Task: find, among 15 crystals that contain cobalt, a crystal whose density of states near the Fermi level is 1.371 states/eV per atom (tolerance 0.040 states/eV per atom). Method: vdW-DF, program: SIESTA, one candidate per run. Before these calculations, the structures were relaxed with PBEsol. The following table lists the mean atomic mass of the candidates, which is known beforehand.

| candidate | mean atomic mass (u) |
|---|---|
| Co2Cu2Ag (R-3m) | 70.57 |
| ZrCo2 (cubic Laves) | 69.70 |
| CoRu (Pm) | 80.00 |
| CoNiSi (P3m1) | 48.57 |
| FeCo2Ni3 (P4mm) | 58.30 |
| InCoNi (P3m1) | 77.48 |
| AlCo2Ni (P2_1/m) | 50.89 |
| MnFeCo3Ni3 (Pmm2) | 57.96 |
| CoRu (R-3m) | 80.00 |
| CoNiB (Fmmm) | 42.81 |
| CoNiOsSi6 (P3m1) | 52.93 |
| AlCoCuRu (P4mm) | 62.63 |
| La2CoSiO6 (P4/mmm) | 46.08 |
| CoNi2 (CdI2 type) | 58.77 |
| Co2Pd (Immm) | 74.76 |

For crystals that contain cobalt, earlier results indicate that the density of states near the Fermi level is mostly higher where the mean atomic mass is higher. The choice of candidates follows this trend.

FeCo2Ni3 is calculated first and gives 1.069 states/eV per atom. Since the value is below the target, we move to a higher mean atomic mass and take ZrCo2, whose mean atomic mass is 69.70 u. The result is 1.205 states/eV per atom. Too low. Next is a crystal with a higher mean atomic mass, namely InCoNi (77.48 u), which gives 0.980 states/eV per atom. The rule of thumb fails for InCoNi, whose result moved away from the target. So the mean atomic mass is not sufficient as a guide, and the search proceeds. Since the value is below the target, we move to a higher mean atomic mass and take CoRu (Pm), whose mean atomic mass is 80.00 u. The result is 1.364 states/eV per atom. The result is within the tolerance, so this is the crystal that was looked for.